We search 11 crystals of space group P-3m1 for a Sommerfeld coefficient of 1.096 mJ/(K²·mol of atoms) within 0.100 mJ/(K²·mol of atoms), calculating each candidate separately with PBEsol+DMFT in w2dynamics. We take the crystal structures from relaxations carried out with r2SCAN. The DMFT results are for the paramagnetic state at 600 K.

Earlier calculations supply these values of the quasiparticle mass enhancement for the candidates:

```
candidate	mass enhancement
Sc2TiN3	1.12
TiAl3Ni2	1.19
Ti3AsO2	1.37
Ta2NbC3	1.02
Ti3NO2	1.43
Al3NiRh2	1.17
Al3Co2	1.34
Ti3SbO2	1.38
Ti2Nb4C3	1.09
PdPtTe4	1.01
Ti3PO2	1.40
```

In earlier results, crystals of space group P-3m1 whose quasiparticle mass enhancement is larger mostly show a Sommerfeld coefficient that is larger. The choice of candidates relies on this.

First, we calculate Ti2Nb4C3 and obtain 2.449 mJ/(K²·mol of atoms). That is too high, so the next candidate has a smaller quasiparticle mass enhancement: PdPtTe4, at 1.01. It gives 1.040 mJ/(K²·mol of atoms). This is the crystal the search looks for, so the search stops.